This section identifies a crystal among 10 crystals that contain arsenic whose density equals 2.792 g/cm³ within 0.100 g/cm³. Each candidate is calculated in turn with rev-vdW-DF2 in VASP. The following table gives the known mean atomic mass of each candidate.

| candidate | mean atomic mass (u) |
|---|---|
| As3P (R-3m) | 64 |
| BaInAuAs2 (P3m1) | 120 |
| GaAsP2Se6 (P2_1) | 68 |
| Ga5InAs6 (P3m1) | 76 |
| SbAs (Cmc2_1) | 98 |
| PbAs2Te2S2 (R3m) | 97 |
| GaAs (wurtzite) | 72 |
| AlBAs2 (Pmma) | 47 |
| Al3Sb3As4P2 (Cm) | 67 |
| B6AsN5 (P-62m) | 17 |

Among crystals that contain arsenic, earlier results indicate that the mean atomic mass and the density mostly rise together, with a higher mean atomic mass pointing to a higher density. This guides the search.

1. Our first calculation, for SbAs, gives 6.122 g/cm³.
2. Since the result is too high, the next candidate has a lower mean atomic mass. B6AsN5 (17 u) gives 2.823 g/cm³.

With this result inside the tolerance, the search identifies this crystal and concludes after two runs.